**Determination of the strain along [001] under uniaxial stress that sets the band gap of Si2GeN4 (P2_1/m)**

Question: at which strain along [001] under uniaxial stress does the band gap of Si2GeN4 (P2_1/m) reach 3.581 eV, within 0.008 eV? Calculations with GFN1-xTB in tblite 0.8.0 are used to answer it. The available settings are restricted to -0.5, 0, +0.5 and +1 %.

The first run, at 0 %, gives 3.694 eV. This is above the target. One run does not show which direction lowers the value, so a second run is made at +1 %. It gives 3.579 eV. The value is within the tolerance. The search ends.